### Searching crystals of space group P3m1 for a target bulk modulus

Among 8 crystals of space group P3m1, we seek one whose bulk modulus is 176.04 GPa within 6.00 GPa, calculating candidates one by one with SevenNet-l3i5 in SevenNet. The following table collects the volume per atom of each candidate from earlier calculations.

```
candidate   volume per atom (Å³)
Si3Sn4C                   25.047
ZrHfCrN3                  10.822
ZrHfCO                    12.750
SiGeSn2                   28.286
HfTiTaN3                  10.751
ZnCuTe2                   27.414
Hf3Al2W3C4                14.019
Al8As7P                   23.116
```

Within crystals of space group P3m1, those with a larger volume per atom have mostly shown a lower bulk modulus in earlier results, and the selection follows this rule.

Al8As7P comes first and gives 68.26 GPa.

A value that is too low calls for a smaller volume per atom, so ZrHfCO, whose volume per atom is 12.750 Å³, is calculated next, giving 207.94 GPa.

From a linear estimate, the target should correspond to a volume per atom of about 15.117 Å³. Next is Hf3Al2W3C4, whose volume per atom of 14.019 Å³ is nearest to that, giving 168.83 GPa.

At this point the search is closed without a result. Its guiding rule and the values obtained so far require volume per atom between 12.750 Å³ and 14.019 Å³. The untried candidates all lie outside this window. The nearest computed value was Hf3Al2W3C4's, at 168.83 GPa.